### A search among crystals of three elements for a prescribed volume per atom

Which of 11 crystals of three elements has a volume per atom of 13.46 Å³, within 0.50 Å³? The candidates are calculated one by one with SevenNet-l3i5 in SevenNet 0.13.0. For all candidates, the mean atomic mass is available beforehand. The values are as follows.

<table>
<tr><th>candidate</th><th>mean atomic mass (u)</th></tr>
<tr><td>AlIn3N4 (Pm)</td><td>53.43</td></tr>
<tr><td>Hf3NbS8 (P-4m2)</td><td>73.74</td></tr>
<tr><td>Fe6SiSn (R-3m)</td><td>60.23</td></tr>
<tr><td>SiSn2C (P3m1)</td><td>69.38</td></tr>
<tr><td>In2AuSn2 (C222)</td><td>132.81</td></tr>
<tr><td>TaO2F (P4/mmm)</td><td>57.99</td></tr>
<tr><td>ZrSnO3 (R3m)</td><td>51.59</td></tr>
<tr><td>HfSnS4 (Pc)</td><td>70.91</td></tr>
<tr><td>TiNb5N6 (P-3m1)</td><td>49.70</td></tr>
<tr><td>Al2SnC2 (P-3m1)</td><td>39.34</td></tr>
<tr><td>Lu2MgS4 (spinel)</td><td>71.78</td></tr>
</table>

In earlier results for crystals of three elements, the mean atomic mass and the volume per atom mostly rise together: a higher mean atomic mass goes with a larger volume per atom. This is used to select candidates.

A first calculation for SiSn2C yields 21.79 Å³.

As the value exceeds the target, the next candidate is chosen with a lower mean atomic mass. This is Al2SnC2 (39.34 u), which yields 13.55 Å³.

The target is reached with Al2SnC2, whose calculated value is 13.55 Å³, after two runs.